## AlGa2As3 (I-4m2): strain along [110] under uniaxial stress required for a given minimum direct gap

Task: find the strain along [110] under uniaxial stress that brings the minimum direct gap of AlGa2As3 (I-4m2) to 0.464 eV (tolerance 0.009 eV). Method: PBE, program: Quantum ESPRESSO. Only the following settings are available for calculation: 0, +1, +2 and +3 %.

The search begins at 0 %, where the value is 0.633 eV. The first run used a setting at one end of the range, and its value was too high. Only settings on one side remain, so the next run uses +1 %. It gives 0.579 eV. The linear estimate from the last two runs is about +3.1 %. The next run is at the nearest setting, +3 %, and gives 0.461 eV. The deviation from the target 0.464 eV is within the tolerance. The search ends here.